Screening crystals that contain aluminium for a specified minimum direct gap

Which of 10 crystals that contain aluminium has a minimum direct gap of 3.16 eV, within 0.10 eV? To find out, the minimum direct gap was calculated for one candidate after another with AM05 in Quantum ESPRESSO 7.5.

The table below lists the mean nearest-neighbour distance of each candidate, taken from earlier calculations.

| candidate | structure | mean nearest-neighbour distance (Å) |
|---|---|---|
| Al2CO | R-3m | 1.9580 |
| AlAs | zinc blende | 2.4636 |
| Al4As3P | R3m | 2.4263 |
| GaAlAs2 | P3m1 | 2.4565 |
| Al2O3 | R-3c | 1.8639 |
| AlP | zinc blende | 2.3743 |
| AlN | wurtzite | 1.8937 |
| LaAl2BiO6 | P4/mmm | 2.0383 |
| GaAlSb2 | P-4m2 | 2.6572 |
| ScAl3N4 | P-43m | 1.9361 |

Earlier results for crystals that contain aluminium show that those with a larger mean nearest-neighbour distance mostly have a smaller minimum direct gap, and this was used to guide the choice of candidates.

The calculation for AlAs, the first candidate, gives 1.85 eV.

The value is below the target, so the next candidate has a smaller mean nearest-neighbour distance. This is AlP (2.3743 Å), which gives 3.11 eV.

This is within the tolerance, so this crystal is the one that was being looked for.